**Searching crystals that contain selenium for a wanted value of band gap**

The target was a band gap of 3.449 eV, with a tolerance of 0.100 eV, and the candidates were 9 crystals that contain selenium. Each run used evGW@r2SCAN in VASP 6.6.1 and covered a single candidate. We took the crystal structures as previously relaxed with HSE06.

The mean atomic mass of each candidate was already known and was listed in the table below.

```
candidate    structure  mean atomic mass (u)
Cu4SeC4S3N4        R3m                    33
Cd4SeS3             Cm                    78
Mg3ZnSe2S2          Pm                    45
Cd4TeSeS2           Cm                    90
Cd4Te2SeS           Cm                   102
SnSe2            I-42d                    92
Mg3ZnSe2S2        Cmm2                    45
GeSe2         P4_12_12                    77
Mg3ZnSe4         P-43m                    57
```

The choice was guided by earlier results for crystals that contain selenium: among them, a higher mean atomic mass mostly came with a smaller band gap.

We began with GeSe2 (P4_12_12) and obtained 2.546 eV. Since the value was below the target, the search moved to a lower mean atomic mass with Mg3ZnSe2S2 (Pm), at 45 u, which gave 4.426 eV. The linear estimate from the last two runs was a mean atomic mass of about 62 u. Among the crystals left, Mg3ZnSe4, at 57 u, was nearest, and its calculation gave 4.162 eV. The search was closed after three runs. Based on what had been computed and on the rule that steered the choice of candidates, a mean atomic mass between 57 u and 77 u was expected for the wanted crystal. No untried candidate fell between those bounds. The result nearest to the goal was 4.162 eV, obtained for Mg3ZnSe4.